Target: a density of 10.51 g/cm³, within 0.20 g/cm³, among 9 crystals that contain aluminium. Candidates were calculated one by one with MACE-MPA-0 in MACE.

The table lists the known mean atomic mass of every candidate.

```
candidate             mean atomic mass (u)
La2LuAl3O9 (Cmmm)                       45
Al5CoNi (Cm)                            36
TiAlBi2O6 (R-3)                         59
Hf3AlC2 (P6_3/mmc)                      98
Sc2AlAuGe2 (Pmm2)                       77
ScAlO3 (Pnma)                           24
Al6Ni2PtRh2Ir (I4mm)                    73
YAlSe3 (R3c)                            71
Mo2AlC (P6_3/mmc)                       58
```

The choice is guided by earlier results for crystals that contain aluminium: in these, a higher mean atomic mass usually comes with a higher density.

For La2LuAl3O9, the first candidate, the density is 7.02 g/cm³. Too low. A higher mean atomic mass should help, so Sc2AlAuGe2 (77 u) comes next, giving 6.86 g/cm³. With Sc2AlAuGe2 the result drifted away from the target, against expectation from the mean atomic mass. So the mean atomic mass is not all that counts, and we went on. Since the value falls short, we chose Hf3AlC2, with a higher mean atomic mass of 98 u, and obtained 10.62 g/cm³. That identifies the crystal sought, and no further candidates are needed.